Searching films that contain gallium for a target ionisation energy

Which of these 13 films that contain gallium has an ionisation energy of 4.829 eV, within 0.080 eV? I calculated the ionisation energy with PBEsol in VASP, one candidate at a time.

The band gap of each candidate is already known from earlier calculations, and I list it in the table below.

```json
[
  {"candidate": "AlGa2SbAs2(010)", "crystal structure": "Imm2", "film": "4.1 Å", "band gap (eV)": 1.045},
  {"candidate": "AlGaO3(0001)", "crystal structure": "R-3", "film": "13.3 Å", "band gap (eV)": 3.748},
  {"candidate": "Al3GaO6(11-20)", "crystal structure": "R-3", "film": "4.8 Å", "band gap (eV)": 2.880},
  {"candidate": "Ga2In3SbAs4(100)", "crystal structure": "Imm2", "film": "4.2 Å", "band gap (eV)": 0.938},
  {"candidate": "GaAgTeSe(010)", "crystal structure": "Cc", "film": "8.6 Å", "band gap (eV)": 1.283},
  {"candidate": "Ga3SbAs2(100)", "crystal structure": "C2", "film": "18.5 Å", "band gap (eV)": 0.555},
  {"candidate": "Ga3Sb2As(10-10)", "crystal structure": "–", "film": "11 Å, As at the surface", "band gap (eV)": 0.546},
  {"candidate": "Ga2InP3(100)", "crystal structure": "I-4m2", "film": "3.9 Å", "band gap (eV)": 1.543},
  {"candidate": "Ga3InAs2P2(010)", "crystal structure": "Cm", "film": "10.0 Å", "band gap (eV)": 0.807},
  {"candidate": "CsGaSe3(010)", "crystal structure": "P2_1/c", "film": "12.8 Å", "band gap (eV)": 1.849},
  {"candidate": "AlGaInN3(010)", "crystal structure": "Cm", "film": "9.7 Å", "band gap (eV)": 1.191},
  {"candidate": "MgScGaO4(11-20)", "crystal structure": "R3m", "film": "4.9 Å", "band gap (eV)": 3.046},
  {"candidate": "Al5Ga2In3N10(11-20)", "crystal structure": "–", "film": "8 Å, Ga at the surface", "band gap (eV)": 1.293}
]
```

Among films that contain gallium, a larger band gap has mostly gone with a higher ionisation energy in earlier results, so I let that guide which candidate to try.

1. I began with Al5Ga2In3N10(11-20) and got 5.642 eV.
2. Too high. I moved to Ga3Sb2As(10-10), whose band gap is smaller at 0.546 eV, and got 4.788 eV.

That matches the target of 4.829 eV within the tolerance, so this crystal is the one, found after two runs.